The task is to find, among 15 crystals of space group I-42d, a crystal with a c-axis lattice thermal conductivity at 300 K of 16.0 W/(m K), within 2.0 W/(m K). Each candidate is calculated in turn with PBEsol in VASP. Earlier work has given us the Debye temperature for all candidates, shown in the following table.

```
candidate  elastic Debye temperature (K)
In2BiAs                           179.73
CuPN2                             692.88
MgGeAs2                           279.88
SiS2                              338.72
AgBO2                             558.25
MgGeP2                            377.36
GaInN2                            472.91
SiSe2                             218.09
Cd2TeSe                           170.05
ZnSnSb2                           214.89
ZnBeS2                            482.66
GaAlAs2                           353.16
NaBO2                             871.43
ZnGeN2                            592.64
MgGeN2                            619.20
```

We let earlier results for crystals of space group I-42d guide the choice. In those, the ones with a higher Debye temperature mostly have a higher c-axis lattice thermal conductivity at 300 K. Our first calculation is for ZnSnSb2, and it gives a c-axis lattice thermal conductivity at 300 K of 10.4 W/(m K). We need to go up, so we try a higher Debye temperature: SiSe2 at 218.09 K, which gives 5.4 W/(m K). This time the rule of thumb fails: SiSe2 takes us further from the target, which shows that the Debye temperature alone does not decide the outcome. We continue. Since the result is below the target, we pick a crystal with a higher Debye temperature, namely SiS2 (338.72 K). It gives 12.1 W/(m K). A straight line through the last two results puts the target at a Debye temperature of about 408.94 K. Of the crystals left, MgGeP2 comes nearest, at 377.36 K, and gives 17.0 W/(m K). With this result within the tolerance, we have found our crystal after four runs in total.